# Choosing the share of Cu replaced by Ag that gives Cu (fcc) a wanted lattice parameter a

We look for the share of Cu replaced by Ag at which Cu (fcc) has a lattice parameter a of 3.6716 Å. A deviation of up to 0.0100 Å is accepted. The calculations use MEAM in LAMMPS. Calculations are available only at 0, 3.7, 6.25 and 12.5 %.

The first run is at 3.7 %. It gives 3.6369 Å. This is too low. With one run, the right direction is unknown. The second run uses 0 %. Its result is 3.6133 Å. A straight line through the two latest runs suggests about 9.1 %. The run is made at 6.25 %, the closest available setting. It gives 3.6499 Å. By a linear estimate, the target lies at about 10.0 %. We take the nearest available setting, 12.5 %. The result is 3.6994 Å. Between 6.25 % and 12.5 % the result passes the target of 3.6716 Å. Neither of these neighbouring settings lands within the tolerance. There is no further setting between them. The closest is 6.25 %, giving 3.6499 Å. Linear interpolation places the target at about 9.0 %.

All runs from this section appear in the table below. They are given in the order in which they were made.

```
share replaced (%)   a (Å)
3.7                 3.6369
0                   3.6133
6.25                3.6499
12.5                3.6994
```